At which share of P replaced by Se does the lattice parameter c of AlB3P4 (P-4m2) come to 9.817 Å, within 0.003 Å? This question is addressed by PET-OMat-S+D3(BJ) calculations performed with UPET. The settings considered here are limited to 0, 6.25, 12.5 and 25 %.

The search begins at 0 %, where the value is 9.799 Å. The starting setting lay at the end of the available range and produced a value that was too low. Only settings on one side are thus admissible, and 6.25 %, tested next, gives 9.809 Å. A straight line through the last two runs reaches the target at approximately 11.3 %. The nearest available setting, 12.5 %, gives 9.817 Å. As this matches 9.817 Å within the tolerance, the procedure is complete after three runs.